The biaxial strain in the (001) plane is sought at which Ti2Ta4WC7 (Cm) has a volume per atom of 10.348 Å³ (tolerance 0.010 Å³). Runs are done with PET-OMAD-S in UPET. No settings other than -2.4, -1.6, -0.8 and 0 % can be run.

The first run, at −2.4 %, gives 10.255 Å³. The result so far is too low, and stretching a crystal usually gives it more volume. On that basis the search continues with −1.6 %, which returns 10.355 Å³. This agrees with the target within tolerance, which ends the search. Exactly 10.348 Å³ would correspond to about −1.656 %, by interpolation between runs.